**Finding a target formation energy among crystals of three elements**

Our goal is a formation energy of −1.88 eV/atom, within 0.10 eV/atom, and the candidates are 11 crystals of three elements. Each is calculated separately with PBE+U using VASP. We already have the mean atomic mass for all candidates, and it is listed below.

```
candidate  structure  mean atomic mass (u)
Mn3CdO7          R-3                 35.38
GdNi4As12       Im-3                 75.95
TlCoO2        Pna2_1                 73.83
Al2FeF9        P-3m1                 23.40
GdMoC2          Pnma                 69.31
Gd2Al7Ga3     P6_322                 59.38
Co3SiO5       Pmn2_1                 31.65
MgCrF5          C2/c                 24.47
Fe7PbO12        C2/m                 39.51
Eu3MnAg5         R-3                116.69
ZnCo7O8           Cm                 37.87
```

Earlier results for crystals of three elements show that those with a higher mean atomic mass mostly have a higher formation energy as well. This trend guides the choice of which candidate to try next.

The search begins with GdMoC2, which yields −0.19 eV/atom.

Being above the target, the result points toward a lower mean atomic mass, so we calculate Co3SiO5 (31.65 u) and find −1.90 eV/atom.

This crystal is therefore the one the search was looking for.